### On the mean nearest-neighbour distance of crystals of space group P2_1/c that contain oxygen and the choice of a crystal with a set value

The question is which of 11 crystals of space group P2_1/c that contain oxygen has a mean nearest-neighbour distance of 1.94 Å, within 0.01 Å. The mean nearest-neighbour distance is calculated with PET-MAD-S 1.6 in UPET 0.3.1, one candidate at a time.

The table below gives the known mean atomic mass of every candidate.

```
candidate  mean atomic mass (u)
Pb2O3                        92
HfWO4                        71
HfO2                         70
Sb2O5                        46
SrCrO4                       34
WMoO4                        57
TaNO                         70
TiO2                         27
LiBiO3                       53
ZrO2                         41
GeSnO4                       43
```

The choice was guided by earlier results for crystals of space group P2_1/c that contain oxygen, in which a higher mean atomic mass usually accompanied a larger mean nearest-neighbour distance.

1. For WMoO4, the first crystal calculated, the mean nearest-neighbour distance is 1.96 Å.
2. The result lies above the target, and the search moves to a lower mean atomic mass. For Sb2O5 (46 u) the calculation yields 1.94 Å.

This crystal is therefore the one that was sought, and the search ended there.